At what pressure does the volume per atom of EuCO3 (R3m) come to 12.594 Å³, within a tolerance of 0.100 Å³? Calculations with PET-OMat-S in UPET are used to find out. For this question the available runs cover 0, 3, 6 and 12 GPa only.

The search begins at 0 GPa, where the result is 13.502 Å³.
Given that pressure lowers the volume per atom, a result that is too high calls for a move toward 6 GPa. The run there gives 11.976 Å³.
A linear estimate from the last two results puts the target near 3.6 GPa, so the next run is at 3 GPa, the closest setting available, and gives 12.623 Å³.
The result lies within the allowed deviation from the target, so the search ends after three runs.